For LiNbO3 (R3c), at which biaxial strain in the (10-10) plane does the mean nearest-neighbour distance come to 1.9056 Å within 0.0006 Å? This is settled by PBEsol calculations in VASP 6.6.1. We can run at -1.5, -1, -0.5 and 0 % and at no other settings.

We begin at 0 %, which gives 1.9171 Å.

Because stretching a crystal usually moves its atoms apart, and the current value is too high, -0.5 % is the setting to try next. It gives 1.9132 Å.

By a linear estimate the target sits at about -1.47 %, so the next run is at the nearest available setting, -1.5 %. Result: 1.9058 Å.

This meets the target of 1.9056 Å to within the tolerance, and the search ends.